We look among 10 phosphorus-doped crystals for one with a substitution energy of 2.60 eV, within 0.08 eV. The substitution energy is calculated with r2SCAN+D3(BJ) in the unnamed plane-wave code, one candidate after another.

The following table gives the change in volume per atom for each candidate. All values come from earlier calculations.

<table>
<tr><th>candidate</th><th>crystal structure</th><th>defect</th><th>change in volume (%)</th></tr>
<tr><td>TiPt3Se7S</td><td>Pm</td><td>P-doped, cell of 24 atoms</td><td>-4.1</td></tr>
<tr><td>GeO2</td><td>P4_2/mnm</td><td>P-doped, cell of 48 atoms</td><td>0.3</td></tr>
<tr><td>GaInN2</td><td>Cm</td><td>P-doped, cell of 36 atoms</td><td>3.3</td></tr>
<tr><td>TiS3</td><td>P2_1/m</td><td>P-doped, cell of 32 atoms</td><td>-0.3</td></tr>
<tr><td>WMoS4</td><td>P-3m1</td><td>P-doped, cell of 48 atoms</td><td>-0.4</td></tr>
<tr><td>ZrPdSn</td><td>half-Heusler</td><td>P-doped, cell of 24 atoms</td><td>-1.8</td></tr>
<tr><td>Li2O</td><td>antifluorite</td><td>P-doped, cell of 48 atoms</td><td>6.4</td></tr>
<tr><td>Zn5HgSeS5</td><td>P3m1</td><td>P-doped, cell of 48 atoms</td><td>0.0</td></tr>
<tr><td>In3Se4</td><td>R-3m</td><td>P-doped, cell of 28 atoms</td><td>-0.3</td></tr>
<tr><td>Zr2Hf3Se10</td><td>P-3m1</td><td>P-doped, cell of 45 atoms</td><td>-1.2</td></tr>
</table>

We know from earlier results that, within phosphorus-doped crystals, a larger change in volume per atom usually comes with a higher substitution energy, and we let this guide the choice.

We begin with P-doped TiS3, whose substitution energy comes out at 2.40 eV. To raise the value, the next candidate is P-doped Zn5HgSeS5, with a larger change in volume per atom, namely 0.0 %. Its result is 2.60 eV. This crystal therefore meets the target of 2.60 eV within the tolerance, and the search ends after two runs.